The question is which of 12 crystals of space group Imm2 reaches a minimum direct gap of 1.8 eV, with a tolerance of 0.1 eV. PBE+D3(BJ) calculations in SIESTA 5.4.2 test one candidate at a time.

Earlier calculations give the mean nearest-neighbour distance of each candidate, as listed below.

```
candidate,mean nearest-neighbour distance (Å)
Mg2SiH2O5,1.4782
Cd7Se6S,2.6211
Mg7Se6S,2.5445
Li2Bi2SO3,2.2759
Zn7Se6S,2.4323
Na2Bi2SO3,2.3883
Al2Ga2InSb5,2.6927
Mg2GeH2O5,1.5396
Mg2SnH2O5,1.6319
MgZn6O7,1.9870
Ag2Bi2SO3,2.3517
AlGa2P2N,2.1754
```

Earlier results for crystals of space group Imm2 show that those with a larger mean nearest-neighbour distance mostly have a smaller minimum direct gap, and this guides the choice.

The first candidate is Cd7Se6S, and its minimum direct gap comes out as 0.7 eV. That lies below the target. Choosing a smaller mean nearest-neighbour distance leads to Li2Bi2SO3, at 2.2759 Å, which gives 1.9 eV. This crystal is the one that was looked for, so the search ends here.